Setting the density of SrCeO3 (P3m1) by means of biaxial strain in the (0001) plane

The density of SrCeO3 (P3m1) depends on the biaxial strain in the (0001) plane. The aim is a value of 5.70 g/cm³, within 0.01 g/cm³. The runs use PBE in ABINIT 10.8.3. Calculations are available only at 0, +0.8, +1.6 and +2.4 %.

The search starts at 0 %. The result is 5.79 g/cm³.

A result that is too high calls for a change of setting. The change is chosen because stretching a crystal usually lowers its density. +1.6 % is taken next. It yields 5.70 g/cm³.

The result matches the target of 5.70 g/cm³ within the tolerance. No further run is needed.